The question is at which thickness of a hydrogen-capped film with (110) faces the ionisation energy of Si (diamond) reaches 4.85 eV, within 0.01 eV. I answered it with PBEsol calculations in GPAW. The structures were relaxed beforehand with PBE, not with the method used for these values. Keep in mind that I can only compute at 5.8, 9.7, 13.6 and 17.4 Å.

At 17.4 Å the first calculation gives 4.60 eV. A run at one limit of the range gave a value that is too low. The search can only move inward from there. Next comes 9.7 Å, with a result of 4.68 eV.

The last step helped but wasn't enough, so I went further to 5.8 Å, which comes out at 4.85 eV. That meets the target within the tolerance, after three runs.